For LuHfAlO5 (Amm2), we search for the pressure that brings the mean nearest-neighbour distance to 1.9657 Å, within 0.0010 Å. Each run uses PBEsol in VASP 6.6.1. Only the settings 0, 2, 4 and 6 GPa are available for a run, and the search stays within them.

The search begins at 6 GPa, which gives 1.9586 Å. At this point the value is too low. The next run uses 2 GPa, because pressure usually brings the atoms closer together, and it gives 1.9717 Å.

Drawing a straight line through the last two results, we expect the target at about 3.8 GPa. The closest setting we can use is 4 GPa, which yields 1.9650 Å. With this value inside the tolerance, no further run is needed.